I want the mean nearest-neighbour distance of WMo2TeO12 (I4mm) to come to 1.893 Å, within 0.001 Å, and I search for the biaxial strain in the (001) plane that achieves this with SevenNet-l3i5 calculations in SevenNet. I can only run the calculations at 0, +1, +2 and +3 %, so the answer must be picked from these settings.

The first calculation is at 0 %. It gives 1.882 Å. With the value too low, I look at what we know: stretching a crystal usually moves its atoms apart. This points me to +2 %, and that run gives 1.903 Å. I fit a straight line to the last two runs and read off about +1.0 %. The run at +1 %, the nearest available setting, gives 1.893 Å. This is within the tolerance of the target, so I stop here after three runs.